We sought the strain along [100] under uniaxial stress at which the band gap of Cd4PTe2Br (Pmm2) reaches 0.36 eV to within 0.01 eV, using PBE calculations in VASP. Runs are available at 0, +0.8, +1.6 and +2.4 % and at no other settings.

The first run was performed at 0 % and gave 0.27 eV. The result at the limiting setting was too low, which left a single direction open for the search. The value obtained with +1.6 % was 0.33 eV.

From a linear estimate through the last two runs, the target should be reached at roughly +2.40 %. At +2.4 %, the closest accessible setting, the value was 0.36 eV. The result is within the tolerance, and no further runs were needed. In total the search took three runs.